A survey of crystals that contain yttrium for a prescribed volume per atom

Among 15 crystals that contain yttrium, a crystal is sought with a volume per atom of 19.10 Å³, within a tolerance of 0.60 Å³. The volume per atom of each candidate is calculated in turn with PBEsol, using the unnamed plane-wave code.

The table below gives the mean atomic mass of every candidate, which is known in advance.

| candidate | structure | mean atomic mass (u) |
|---|---|---|
| YAlAsP | Pmm2 | 55 |
| Y2AlGaN4 | P3m1 | 41 |
| YScAl2O6 | P2_1/c | 28 |
| YZn | CsCl type | 77 |
| Y2ScGaN4 | Cm | 44 |
| Y2TiCoO6 | Fm-3m | 38 |
| YAuSn | P6_3mc | 135 |
| LaY2Cu3O6 | C2/m | 50 |
| YTaO4 | Imm2 | 56 |
| LaY3O6 | Cm | 50 |
| YAuO3 | R32 | 67 |
| LaYAl2O6 | P4/mmm | 38 |
| Cs2YCuCl6 | Fm-3m | 63 |
| Li2YB2C | I4/mmm | 23 |
| YIn4N5 | C2/m | 62 |

Earlier results for crystals that contain yttrium show that those with a higher mean atomic mass mostly have a larger volume per atom, and this guides the choice of candidates.

The search begins with YScAl2O6, whose volume per atom is calculated to be 11.29 Å³.

Being too low, this value points to a crystal with a higher mean atomic mass. YAuO3, with 67 u, is calculated next and gives 13.73 Å³.

This result is too low, so a crystal with a higher mean atomic mass is taken next: YZn, with a mean atomic mass of 77 u. It gives 21.82 Å³.

On the basis of the results obtained so far and the criterion that guided the search, the desired crystal would be expected to have a mean atomic mass between 67 u and 77 u. None of the remaining candidates falls within this interval, and the search therefore ends without a match. The closest result was that of YZn, at 21.82 Å³.